Among 12 crystals of space group P4mm, which has an effective electron mass of 0.784 mₑ? We accept a deviation of 0.010 mₑ. The effective electron mass comes from PBE calculations in GPAW, one candidate at a time. PBEsol was used for the relaxation that preceded these calculations.

The table below shows the band gap of each candidate, as found in earlier calculations.

| candidate | band gap (eV) |
|---|---|
| Ca2ZrTiO6 | 3.1 |
| HfPbO3 | 2.2 |
| Sr2ZrPbO6 | 1.0 |
| ZrHfPb2O6 | 2.2 |
| WTeO6 | 0.5 |
| Cs2Sn2Br3Cl3 | 0.8 |
| Mg2ZrTiO6 | 3.0 |
| PbZrO3 | 2.2 |
| Cs2Ge2Br3Cl3 | 0.5 |
| Sr2TiPbO6 | 0.9 |
| TiGe2SnO6 | 1.2 |
| ZrSnPb2O6 | 2.3 |

Among crystals of space group P4mm, those with a larger band gap mostly have a larger effective electron mass, according to earlier results. The search follows this.

Starting with Cs2Sn2Br3Cl3, we obtain 0.419 mₑ.

The result falls short of the target, so a larger band gap is needed. Ca2ZrTiO6 has 3.1 eV and gives 0.779 mₑ.

Ca2ZrTiO6 gives 0.779 mₑ and so meets the target. That took two runs.